The aim was to find the biaxial strain in its plane at which the minimum direct gap of WTeSe (single layer) reached 1.68 eV, within 0.02 eV. This was determined by calculations with HSE06@PBE in GPAW. The geometries used here came from an earlier relaxation with PBE. At no setting other than 0, +0.8, +1.6 and +2.4 % was a run possible.

Starting at 0 %, the calculation returned 1.93 eV.

The value from the first run was too high, and that run had already used a setting at the limit of the range. This left settings on one side only. The run with +0.8 % gave 1.83 eV.

Since the previous step had not gone far enough, the next run went on to +2.4 %. It gave 1.64 eV.

The target lay between the results at +0.8 % and +2.4 %, so +1.6 %, between the two, was tried next. It gave 1.73 eV.

The search ended without a matching setting. Between +1.6 % and +2.4 %, which were adjacent, the results bracketed 1.68 eV without either lying within the tolerance. The nearest value, 1.64 eV, belonged to +2.4 %. A straight line through both results crossed 1.68 eV near +2.04 %.

A record of all runs, kept in the order in which they were made, follows.

| strain (%) | minimum direct gap (eV) |
|---|---|
| 0 | 1.93 |
| 0.8 | 1.83 |
| 2.4 | 1.64 |
| 1.6 | 1.73 |